For MgCuPCl (Pmm2), find the pressure at which the lattice parameter c comes to 5.9836 Å within 0.0100 Å. Each run is a calculation with PBE in VASP 6.6.1. Only the following settings are available: 0, 1.5, 3 and 6 GPa.

At 0 GPa, the first run gives 6.1204 Å. Here the value is too high. It is known that pressure usually shortens the lattice parameters, so 3 GPa is chosen next. The run gives 5.9815 Å. This is within the tolerance, so the search ends here. An interpolation between the runs puts exactly 5.9836 Å at about 2.95 GPa.